# MgS (rock salt): band gap against pressure

The question is what pressure brings the band gap of MgS (rock salt) to 2.899 eV, give or take 0.010 eV. It is settled by PBEsol calculations in VASP. The choice is restricted to 0, 3, 6, 9 and 12 GPa.

A first run is made at 0 GPa. It gives 2.735 eV. The first run used the setting at one end of the range, and its value was too low. Only settings on one side remain, so 6 GPa is next. It gives 2.868 eV. That moved towards the target without reaching it, so the next run goes further, to 9 GPa. It gives 2.922 eV. Closest result: 9 GPa, at 2.922 eV. It is still outside the tolerance. The target of 2.899 eV falls between the results for the neighbouring settings 6 GPa and 9 GPa, and a straight line between them reaches it at about 7.7 GPa. No setting fits.